Here the biaxial strain in the (110) plane serves as the setting to be tuned. The goal is a volume per atom of 15.031 Å³ for TiTaRu2 (P4/mmm), within 0.030 Å³, as calculated with PBEsol in VASP 6.6.1. Runs could be carried out at -2, -1, 0, +1 and +2 % and at no other setting.

At +1 %, the result is 14.903 Å³. It is known that stretching a crystal usually gives it more volume. With the current value too low, this fixes the side on which the next setting lies. The run at +2 % gave 15.044 Å³. The target was 15.031 Å³, and this result lies within the tolerance. The search therefore ends.